Question: at which biaxial strain in the (001) plane does the band gap of Na2LiS3 (Amm2) reach 0.528 eV, within 0.003 eV? Calculations with PBEsol in VASP answer it. Runs are possible only at -2, -1, 0, +1 and +2 %.

Starting at +1 %, the calculation returns 0.520 eV. That is too low. One run does not show which way to go, so a second run follows at 0 %. It gives 0.514 eV. A straight line through the last two results puts the target at roughly +2.3 %. At +2 %, the nearest setting available, the value is 0.527 eV. That is within the tolerance. The search ends after three runs.